## Looking through films with (10-10) faces for the right maximum atomic spin moment

Which of 13 films with (10-10) faces has a maximum atomic spin moment of 2.487 μB, to within 0.100 μB? We calculate the maximum atomic spin moment for one candidate at a time, using PBEsol in the unnamed code.

Earlier calculations provide the following values of the mean nearest-neighbour distance for the candidates.

```
candidate,crystal structure,film,mean nearest-neighbour distance (Å)
MgCo2(10-10),P6_3/mmc,4.1 Å,2.411
Cr2GaC(10-10),P6_3/mmc,7.4 Å,2.085
InNi3(10-10),P6_3/mmc,4.6 Å,2.392
Ti2Cr2Sb3P(10-10),–,"14 Å, P at the surface",2.615
Zr2MoN3(10-10),–,"8 Å, Mo at the surface",2.176
FeRu4(10-10),–,"12 Å, Fe at the surface",2.574
FeSn(10-10),P6/mmm,12.0 Å,2.573
K2RhF6(10-10),P-3m1,9.9 Å,2.100
GdMgGa(10-10),P-62m,18.8 Å,2.873
HfMnGe(10-10),P-62m,5.7 Å,2.521
RbFeCl3(10-10),P6_3/mmc,12.2 Å,2.614
Mn5Ni2Pd3Ge5(10-10),–,"10 Å, Ni at the surface",2.462
Ba2TiMnTeSe5(10-10),–,"12 Å, Te at the surface",2.638
```

A helpful pattern from earlier results on films with (10-10) faces is that a larger mean nearest-neighbour distance usually comes with a larger maximum atomic spin moment. We follow it when choosing.

We start with InNi3(10-10), whose maximum atomic spin moment comes out as 0.425 μB.

That falls short of the target, so we choose a candidate with a larger mean nearest-neighbour distance, namely Ba2TiMnTeSe5(10-10) at 2.638 Å. The calculation gives 2.689 μB.

Using a linear estimate from the last two results, the target should lie at a mean nearest-neighbour distance of about 2.616 Å. The nearest candidate left is Ti2Cr2Sb3P(10-10), at 2.615 Å, which gives 2.518 μB.

The result is near enough to 2.487 μB, and this crystal is the one we wanted.